The aim is to find, among 16 crystals of space group P3m1 that contain bismuth, a crystal whose elastic constant C11 is 111 GPa within 10 GPa. Each candidate is calculated in turn with PET-MAD-S 1.6 in UPET. Earlier calculations provide the mean nearest-neighbour distance for every candidate. The following table collects these values.

| candidate | mean nearest-neighbour distance (Å) |
|---|---|
| CdSiBi2 | 2.73 |
| AuPdSnBi | 2.78 |
| Na3Li3Bi2 | 2.98 |
| InCuPdBi | 2.67 |
| GaInBiP | 2.60 |
| ScAlBiN3 | 2.21 |
| Al2GaBi3 | 2.76 |
| GaBBi2 | 2.49 |
| CuAuSnBi | 2.70 |
| Cd4BiAsCl2 | 2.71 |
| Al2InBi3 | 2.78 |
| Al2Ga3BiN6 | 1.95 |
| Ga2InBi3 | 2.78 |
| AlInBiAs | 2.58 |
| Ga2InBi2P | 2.60 |
| GaInBi2 | 2.80 |

The choice of candidates is guided by earlier results for crystals of space group P3m1 that contain bismuth. In these, the elastic constant C11 is mostly lower when the mean nearest-neighbour distance is larger. Starting with GaInBi2, the result is 63 GPa. The value lies below the target. The next choice is InCuPdBi, with a smaller mean nearest-neighbour distance of 2.67 Å. It gives 101 GPa. This crystal is the one that was sought. Its value matches the target of 111 GPa within the tolerance.